The task is to identify, among 8 films with (010) faces, one with an electron affinity of 4.16 eV within 0.10 eV. Calculations with PBE in CP2K 2026.2 are carried out for one candidate at a time. The geometries were not relaxed in the present calculations. They had been relaxed earlier with PBEsol.

The band gap of each candidate is known from earlier calculations and is listed below.

```
candidate        crystal structure    film  band gap (eV)
LaYO3(010)                    C2/m   7.6 Å           2.79
Mg3ZnO4(010)                  C2/m   4.5 Å           0.56
BaTiAg2Se4(010)               I222   7.5 Å           1.30
BaCSNCl(010)                P2_1/m   6.9 Å           3.78
Y2HfGeO7(010)                   Cm  13.9 Å           3.72
SrTaNO2(010)                Pmc2_1  23.0 Å           1.43
GeSnO4(010)                   Cmmm   6.6 Å           1.26
YTaO4(010)                    P2/c  16.3 Å           4.14
```

Earlier results for films with (010) faces show that those with a larger band gap mostly have a smaller electron affinity, and this guides the choice of candidates.

The first candidate is BaCSNCl(010), whose electron affinity comes out as 1.62 eV. As the value is too low, the search moved to a smaller band gap, taking SrTaNO2(010) (1.43 eV). The outcome was 4.15 eV. The result matches the target of 4.16 eV, so this is the crystal that was looked for.